Searching crystals of four elements for a wanted Debye temperature

Which of these 10 crystals of four elements has a Debye temperature of 278.0 K, within 20.0 K? The Debye temperature is calculated with PET-MAD-S 1.6+D3(BJ) in UPET, one candidate at a time.

From earlier calculations, the candidates have the following values of volume per atom:

| candidate | structure | volume per atom (Å³) |
|---|---|---|
| Zn3Be2SeS4 | R3m | 17.805 |
| AlGaIn3Sb5 | Cm | 32.004 |
| AlGa2B3P6 | Cm | 15.563 |
| Zn2BeHg3Te6 | Cm | 30.281 |
| ScAg2SbS4 | P2/m | 20.002 |
| Al5SbAs3P | Imm2 | 23.290 |
| AlGaInAs3 | P3m1 | 24.298 |
| Be2Cd2SeS3 | Pmm2 | 19.728 |
| SiBPN4 | R3 | 11.650 |
| YSc2AlN4 | P2/m | 11.419 |

Earlier results for crystals of four elements show that those with a larger volume per atom mostly have a lower Debye temperature. This helps decide which candidate to try next.

Starting with Al5SbAs3P, we get 374.4 K. That is too high, so next comes a crystal with a larger volume per atom: AlGaInAs3, at 24.298 Å³. It gives 301.7 K. The result is above the target, so the next candidate should have a larger volume per atom. Zn2BeHg3Te6, with 30.281 Å³, comes out at 172.0 K. No match this time. For the target (278.0 K), the results and the selection rule point to a volume per atom somewhere between 24.298 Å³ and 30.281 Å³, and none of the candidates left to try lies there. Closest so far: AlGaInAs3, with 301.7 K.